### Control of the density of Hf2Nb3N5 (R-3m) by the pressure

Calculations with r2SCAN in the unnamed code locate the pressure at which the density of Hf2Nb3N5 (R-3m) comes to 10.91 g/cm³, accepting a deviation of 0.03 g/cm³. We compute this quantity only at 0, 5, 10 and 20 GPa.

At 0 GPa, the calculation yields 10.57 g/cm³.
With the current value too low, we turn to 5 GPa, because pressure raises the density. This run yields 10.74 g/cm³.
A linear estimate from the last two runs puts the target near 10.0 GPa, so we run at 10 GPa, the closest available setting, and obtain 10.90 g/cm³.
This run satisfies the tolerance and completes the search.